The aim is to find the strain along [0001] under uniaxial stress at which the minimum direct gap of GaInCu2O4 (P-3m1) reaches 2.943 eV, within 0.005 eV. This is determined from HSE06+D3(BJ) calculations in VASP. All structures had previously been relaxed with PBEsol. No runs can be made at settings other than 0, +0.5, +1 and +1.5 %.

At 0 %, the first calculation gives 3.015 eV. The first run used the setting at one end of the range. Its value was too high. Only settings on one side are left, so +0.5 % is next. It gives 2.981 eV. A straight line through the last two runs reaches the target at about +1.06 %. The nearest available setting is +1 %, which gives 2.945 eV. This meets the target within the tolerance. The search ends after three runs.